### Worked solution: matching the lattice parameter a of TiTa2Nb2Ru5 (P4/mmm) by choice of pressure

Here I determine the pressure at which TiTa2Nb2Ru5 (P4/mmm) reaches a lattice parameter a of 3.0640 Å, within 0.0010 Å, by calculation with SevenNet-0 in SevenNet. I can only carry out calculations at 0, 2.5, 5 and 7.5 GPa and at no other setting.

The first run, at 0 GPa, gives 3.0937 Å.

The result is too high. I know that pressure usually shortens the lattice parameters, so the next setting is 5 GPa. It gives 3.0737 Å.

From the last two points, a straight line gives roughly 7.4 GPa. The closest setting I can use is 7.5 GPa, and it gives 3.0643 Å.

The result lies within the tolerance, and I end the search.